We want to find the biaxial strain in the (0001) plane at which GaAlN2 (P3m1) has a band gap of 3.591 eV, with a tolerance of 0.040 eV. To do this, we run GLLB-SC calculations in GPAW 26.7.0 at several settings. The structures themselves come from an earlier relaxation with PBEsol, not from the method used for the properties. Keep in mind that the search is limited to the settings 0, +1.5, +3 and +4.5 %, because runs can only be carried out at these.

We begin at 0 % and obtain 4.446 eV. We started at the edge of the range of settings. That result was too high, which left only the settings on one side as candidates. Of these, +3 % came next, with a result of 3.933 eV. The last two runs define a straight line, and it meets the target at about +5.0 %. Since +4.5 % is the nearest setting we can use, we run there and find 3.608 eV. The value is within the tolerance, which completes the search after three runs.

The table below lists every run described above, in the order in which it was made.

```
strain (%)	band gap (eV)
0	4.446
3	3.933
4.5	3.608
```